The aim is to find, among 12 crystals with the antifluorite structure, one with a maximum zone-centre phonon frequency without LO shift of 293.9 cm⁻¹, to within 10.0 cm⁻¹. The maximum zone-centre phonon frequency without LO shift is calculated with PBEsol in Quantum ESPRESSO, one candidate at a time.

Each candidate's mean atomic mass is known in advance:

| candidate | mean atomic mass (u) |
|---|---|
| Ni2Si | 48 |
| K2Se | 52 |
| Ta2Ni | 140 |
| Al2Pt | 83 |
| Hf2Ni | 139 |
| Ca2Si | 36 |
| Al2Cu | 39 |
| In2Sn | 116 |
| In2Ge | 101 |
| Li2Se | 31 |
| Fe2Ni | 57 |
| Hg2Ge | 158 |

Earlier results for crystals with the antifluorite structure show that those with a higher mean atomic mass mostly have a lower maximum zone-centre phonon frequency without LO shift, which guides the choice. Starting with Ta2Ni, the calculated maximum zone-centre phonon frequency without LO shift is 207.9 cm⁻¹. That is too low. The next candidate has a lower mean atomic mass: In2Ge (101 u), which gives 121.5 cm⁻¹. In2Ge runs against the expected trend and moves away from the target. Other factors besides the mean atomic mass play a part. The search continues. As the value is below the target, Li2Se is chosen next for its lower mean atomic mass of 31 u. It yields 351.4 cm⁻¹. Drawing a straight line through the last two points gives a mean atomic mass of roughly 49 u. Nearest among the rest is Ni2Si (48 u), yielding 404.9 cm⁻¹. Contrary to the rule of thumb, the result for Ni2Si moves away from the target, so the mean atomic mass is only a rough guide. The search continues. As the value is above the target, Al2Pt is chosen next for its higher mean atomic mass of 83 u. It yields 299.0 cm⁻¹. That matches the target of 293.9 cm⁻¹ within the tolerance, so this is the crystal looked for, found after five runs.